## Adjusting the biaxial strain in the (0001) plane to obtain a target mean nearest-neighbour distance for Zn2GeSnO6 (R3)

To locate the biaxial strain in the (0001) plane giving a mean nearest-neighbour distance of 1.9611 Å (within 0.0010 Å) for Zn2GeSnO6 (R3), a series of SevenNet-l3i5 calculations was run in SevenNet 0.13.0. The grid of settings comprised -1.5, -0.75, 0, +0.75 and +1.5 % only.

The search began at 0 %, where the value was 1.9675 Å.

The value obtained so far was too high. Since stretching a crystal usually moves its atoms apart, the next run used -1.5 %, which gave 1.9547 Å.

The straight line through the previous two runs crossed the target at about -0.75 %. At -0.75 %, the setting nearest to this, the value was 1.9610 Å.

This agreed with the target of 1.9611 Å within the tolerance, and no more runs were needed after three runs.